The aim is to locate the biaxial strain in the plane normal to [001] for which the band gap of TiO2 (anatase) comes to 2.50 eV within 0.01 eV, using PBEsol in the unnamed plane-wave code. Runs are only possible at -4.24, -3.66, 0, +0.75 and +2.46 %, so the answer has to come from one of those settings.

The first run, at 0 %, gives 2.11 eV. That is lower than wanted. To find out in which direction to move, a second run was done at -3.66 %, with the result 2.51 eV. That falls within the tolerance, so no further runs are needed. Interpolated from the runs, exactly 2.50 eV corresponds to around -3.569 %.